Which of 11 crystals of three elements has a longitudinal speed of sound of 5.721 km/s, to within 0.100 km/s? I answer it with MACE-MPA-0 in MACE 0.3.16, one candidate after another. The table below lists the mean nearest-neighbour distance of each candidate from earlier calculations.

<table>
<tr><th>candidate</th><th>structure</th><th>mean nearest-neighbour distance (Å)</th></tr>
<tr><td>Mn3Au3Sn2</td><td>Amm2</td><td>2.799</td></tr>
<tr><td>CoCu2Ag</td><td>Pmmm</td><td>2.558</td></tr>
<tr><td>AlOs2Mo</td><td>Heusler</td><td>2.643</td></tr>
<tr><td>ZrNbO4</td><td>P2_1</td><td>2.089</td></tr>
<tr><td>MnPtGe</td><td>P4_2/mmc</td><td>2.616</td></tr>
<tr><td>Na3IO</td><td>Pm-3m</td><td>2.575</td></tr>
<tr><td>Co2NiPt</td><td>R3m</td><td>2.500</td></tr>
<tr><td>ZrPtGe</td><td>half-Heusler</td><td>2.683</td></tr>
<tr><td>NbGeO4</td><td>Cmmm</td><td>1.959</td></tr>
<tr><td>Al6PtRu5</td><td>C2/m</td><td>2.580</td></tr>
<tr><td>Sc5Ga2N7</td><td>R-3m</td><td>2.208</td></tr>
</table>

Among crystals of three elements, a larger mean nearest-neighbour distance mostly goes with a lower longitudinal speed of sound, according to earlier results. That guides which candidate I try.

The first candidate is ZrNbO4, with a longitudinal speed of sound of 6.606 km/s. That is too high, so I take a crystal with a larger mean nearest-neighbour distance next: Sc5Ga2N7, whose mean nearest-neighbour distance is 2.208 Å. It gives 8.530 km/s. Sc5Ga2N7 breaks the rule of thumb and lands further from the target. The mean nearest-neighbour distance is only part of it. Since the result lies above the target, I pick AlOs2Mo, whose mean nearest-neighbour distance is larger at 2.643 Å. It gives 5.733 km/s. This meets the target 5.721 km/s within the tolerance, and the search ends with this crystal.